The task is to find the strain along [010] under uniaxial stress that gives SrSnO3 (Imma) a band gap of 1.604 eV, to within 0.009 eV. The band gap is calculated with PBEsol+D3(BJ) in SIESTA. Only the settings 0, +1.2, +2.4 and +3.6 % can be computed.

The search starts at 0 %, where the value is 1.723 eV. With the first run at the edge of the range and its value too high, one side of the range is closed. The next run is at +2.4 %. Its value is 1.604 eV. This meets the target of 1.604 eV within the tolerance. The search stops after two runs.